# The strain along [100] under uniaxial stress at which Si2GeC5 (Cm) reaches a given transverse strain

We look for the strain along [100] under uniaxial stress that brings the transverse strain of Si2GeC5 (Cm) to -0.373 %. A deviation of 0.040 % is allowed. The method is GFN1-xTB, in tblite. The available settings are -2, -1, +1 and +2 %, and no others.

At +1 %, the first run gives -0.200 %.

The result is too high. Recall that a crystal that is stretched in one direction usually shrinks across it. We therefore try +2 % and get -0.392 %.

The value lies within the tolerance, so we stop.

Interpolation between the runs puts exactly -0.373 % at about +1.90 %.